This search determines the share of Sc replaced by Y that brings the lattice parameter b of Sc2AsTe (R-3m) to 4.123 Å (tolerance 0.006 Å). Each run is a PBEsol calculation in the unnamed plane-wave code. Runs are available only at 0, 33.3, 50, 83.3 and 100 %.

At 0 %, the starting point, the result is 3.928 Å. A run at one limit of the range gave a value that is too low. The search can only move inward from there. Next comes 33.3 %, with a result of 4.007 Å. The last two results, joined by a straight line, point to about 82 %. We run the nearest available setting, 83.3 %, and obtain 4.110 Å. The step helped but did not suffice. At 100 %, further along, the result is 4.142 Å. The target of 4.123 Å lies between the results for the neighbouring settings 83.3 % and 100 %, but neither is within the tolerance. The closest is 83.3 %, with 4.110 Å. A straight line between the two results reaches the target at about 90 %.